### Search among films that contain arsenic for a given surface energy

Problem: which of 9 films that contain arsenic has a surface energy of 0.470 J/m², within 0.010 J/m²? The surface energy is calculated with PBEsol in VASP 6.6.1, one candidate at a time.

Previous calculations provide the mean nearest-neighbour distance of all candidates. They are collected in the following table.

| candidate | crystal structure | film | mean nearest-neighbour distance (Å) |
|---|---|---|---|
| Ga3As2N(100) | Imm2 | 5.6 Å | 2.095 |
| Al2In3As3P2(11-20) | R3m | 6.2 Å | 2.456 |
| In5As4P(100) | I-4m2 | 4.3 Å | 2.562 |
| Al2In3Sb4As(11-20) | R3m | 6.7 Å | 2.675 |
| GaInAs2(11-20) | R3m | 6.2 Å | 2.493 |
| Al2AsP(11-20) | R3m | 5.9 Å | 2.369 |
| Al4GaSb2As3(11-20) | R3m | 8.3 Å | 2.507 |
| BaNi2As2(100) | I4/mmm | 12.2 Å | 2.507 |
| Al2GaAsP2(010) | Imm2 | 3.9 Å | 2.316 |

The choice is guided by earlier results for films that contain arsenic: in these, a larger mean nearest-neighbour distance mostly comes with a lower surface energy. The first candidate is Ga3As2N(100). Its surface energy comes out at 0.739 J/m². The value is above the target. The next candidate, Al2AsP(11-20), has a larger mean nearest-neighbour distance of 2.369 Å and yields 0.940 J/m². Against expectation, Al2AsP(11-20) moved the result away from the target. The mean nearest-neighbour distance alone does not determine the outcome. The search goes on. Since the value exceeds the target, we move to a larger mean nearest-neighbour distance and take In5As4P(100), whose mean nearest-neighbour distance is 2.562 Å. The result is 0.477 J/m². In5As4P(100) meets the target with 0.477 J/m², after three runs.